For InSb (zinc blende), the aim is to locate the share of In replaced by Al at which the density equals 5.5 g/cm³ within 0.1 g/cm³. The runs below were done with LDA in VASP 6.6.1. For this question the available runs cover 0, 25, 50, 75 and 100 % only.

Starting at 75 %, the calculation gives 4.7 g/cm³. This is too low, and since a single run does not show which way to go, a second one is made at 100 %, giving 4.3 g/cm³.

By a linear estimate from the last two runs, the target should lie near 25 %. Using the closest available setting, 25 %, gives 5.5 g/cm³. This result lies within the tolerance, and the search ends.